Locating a target defect formation energy among zinc vacancies in crystals that contain sulfur

We want to find, among 11 zinc vacancies in crystals that contain sulfur, one whose defect formation energy is 4.786 eV to within 0.090 eV. Each candidate is calculated in turn with r2SCAN in the unnamed plane-wave code.

We begin from the outward shift of the neighbours of each candidate, known from earlier calculations and shown in the table below.

```
candidate    crystal structure                                               defect  mean outward shift of neighbours (Å)
Zn5Cd2Se2S5                R3m           Zn vacancy (site 1 of 5), cell of 41 atoms                                 0.015
Zn5Te3S2                   R3m           Zn vacancy (site 2 of 5), cell of 29 atoms                                -0.211
MgZnSeS                   P3m1  Zn vacancy (next to 3 S and 1 Se), cell of 47 atoms                                 0.015
Zn3TeSeS                  P3m1  Zn vacancy (next to 1 S and 3 Se), cell of 35 atoms                                -0.049
Mg2Zn3S5                   R3m           Zn vacancy (site 2 of 3), cell of 29 atoms                                 0.062
ZnCuS2                   P-4m2                         Zn vacancy, cell of 31 atoms                                -0.057
Zn5TeSe3S                 Imm2           Zn vacancy (site 2 of 5), cell of 29 atoms                                -0.231
Zn2SeS                     R3m  Zn vacancy (next to 1 S and 3 Se), cell of 27 atoms                                -0.128
ZnHg3Se2S2                Pmm2                         Zn vacancy, cell of 31 atoms                                -0.056
Zn5Te2S3                    C2           Zn vacancy (site 3 of 3), cell of 39 atoms                                -0.231
ZnCd2S3                   Imm2                         Zn vacancy, cell of 29 atoms                                 0.006
```

Earlier results help here. Among zinc vacancies in crystals that contain sulfur, those whose outward shift of the neighbours is larger mostly have a defect formation energy that is higher, and this guides the choice. A first calculation for the Zn vacancy in Zn5Te3S2 yields a defect formation energy of 2.165 eV. That falls short, so a crystal with a larger outward shift of the neighbours is next. For the Zn vacancy in Mg2Zn3S5, with an outward shift of the neighbours of 0.062 Å, we find 4.844 eV. It matches the target of 4.786 eV, and the search stops with this crystal.